# Finding a wanted Fermi velocity within crystals that contain zirconium

The aim was to find which of 12 crystals that contain zirconium had a Fermi velocity of 4.821 ×10⁵ m/s, within 0.200 ×10⁵ m/s. The Fermi velocity was calculated for one candidate at a time with PBEsol in FLEUR. All structures were taken from prior relaxations with LDA.

The table below gives the known mean atomic mass of every candidate.

| candidate | mean atomic mass (u) |
|---|---|
| ZrGe (rock salt) | 81.93 |
| Zr2Ag (I4/mmm) | 96.77 |
| ZrN (rock salt) | 52.62 |
| ZrNbN2 (P3m1) | 53.04 |
| ZrS (P4/nmm) | 61.64 |
| Zr2Cu (I4/mmm) | 82.00 |
| ZrNbN2 (P4/mmm) | 53.04 |
| ZrTiN2 (R-3m) | 41.78 |
| ZrTiN2 (P4/mmm) | 41.78 |
| Zr2Au (I4/mmm) | 126.47 |
| ZrTiGe2 (Amm2) | 71.09 |
| ZrTaN2 (P-6m2) | 75.05 |

Earlier data on crystals that contain zirconium linked a higher mean atomic mass with a lower Fermi velocity in most cases. This relation, limited to crystals that contain zirconium, directed the search. The search began with Zr2Cu, which gave 4.227 ×10⁵ m/s. Too low. A lower mean atomic mass was sought, and ZrTaN2, at 75.05 u, gave 4.631 ×10⁵ m/s. This crystal met the target, so the search stopped here.